Which of 12 crystals that contain gallium has a shear modulus of 92.3 GPa, within 3.0 GPa? We calculate the shear modulus with LDA in VASP 6.6.1, one candidate at a time. Earlier calculations give the volume per atom for every candidate, as shown in the following table.

| candidate | structure | volume per atom (Å³) |
|---|---|---|
| Al2Ga2PN3 | Pmm2 | 12.572 |
| GaAgTe2 | I-42d | 28.952 |
| YGa3N4 | Pm-3m | 10.801 |
| YScGaInN4 | P2/m | 11.707 |
| Al2GaInN4 | P3m1 | 11.634 |
| LiGa2Ir | Heusler | 13.290 |
| BaGaO2F | P4/mmm | 12.352 |
| AlGaIn2Sb4 | P-4m2 | 30.869 |
| YScGa2N4 | P2/m | 10.808 |
| LiGa2Rh | Heusler | 13.060 |
| GaAlSb2 | P-4m2 | 28.327 |
| AlGaIn2SbAs3 | Pmm2 | 26.159 |

Among crystals that contain gallium, earlier results show that the shear modulus is mostly lower when the volume per atom is larger. This guides our choice of candidate.

Starting with BaGaO2F, we get a shear modulus of 88.9 GPa. We are below the target, so we go to Al2GaInN4, whose volume per atom of 11.634 Å³ is smaller. This gives 94.4 GPa. After two runs, we have our answer: Al2GaInN4, with 94.4 GPa, meets the target of 92.3 GPa.